At which biaxial strain in the (0001) plane does GeSiC2 (P3m1) reach a minimum direct gap of 3.033 eV, to within 0.005 eV? This is settled by WC calculations run in FLEUR MaX-R8.1. No relaxation was part of these runs. The structures had already been relaxed with PBEsol. Of all possible settings, only -1, 0, +1 and +2 % can be used in a run.

First run at 0 %: 3.022 eV. This falls short of the target, but a single result does not fix the direction, so the second calculation is placed at -1 %. It comes out at 3.036 eV.

Close enough to 3.033 eV. Done after two runs. For the record, interpolating between the runs puts exactly 3.033 eV near -0.79 %.